Which biaxial strain in the (0001) plane gives ZnCu6Ge (P-6m2) a strain normal to the plane of -0.58 %, within 0.10 %? To find out, we ran PET-OMAD-S calculations in UPET at several settings. Only the settings -1.6, -0.8, +0.8 and +1.6 % were available for the runs.

We begin at -1.6 %, which yields 1.33 %. With the value too high, the choice of the next setting follows from the fact that a crystal that is stretched in a plane usually gets thinner across it. Accordingly, -0.8 % is tried next, and it yields 0.66 %.

From a straight line through the latest two values, the target falls at roughly +0.68 %. Running the nearest setting, +0.8 %, gives -0.61 %. This is within the tolerance of the target, so the search ends here.